To determine the strain along [1-100] under uniaxial stress that gives NaAlO2 (R-3m) a band gap of 4.655 eV (within 0.006 eV), I performed calculations with PBE in VASP 6.6.1. The available data are limited to the settings -1, -0.5, 0, +0.5 and +1 %.

At 0 %, the starting point, the result is 4.735 eV.

Being above the target, this result calls for a second run to establish the direction. At +1 % I obtain 4.657 eV.

This meets the target of 4.655 eV within the tolerance, which concludes the search.